At which share of Tl replaced by Ga does TlS (I4/mcm) have a lattice parameter c of 6.8920 Å? We accept a deviation of 0.0400 Å. The calculations use MACE-MPA-0 in MACE 0.3.16. You can run the calculation at 0, 25, 50, 75 and 100 %, but at no other setting.

First we calculate at 100 %. This gives 6.1273 Å. Our first run took an end setting. The value came out too low. So we can only move in one direction. We try 50 % and get 6.6227 Å. A straight line through the last two runs reaches the target at about 23 %. The nearest available setting is 25 %. It gives 6.8756 Å. We are close enough to 6.8920 Å now, so we stop. In total we made three runs.

All runs are collected in the following table, in the order in which they were made.

\begin{tabular}{lr}
\hline
share replaced (\%) & c (Å) \\
\hline
100 & 6.1273 \\
50 & 6.6227 \\
25 & 6.8756 \\
\hline
\end{tabular}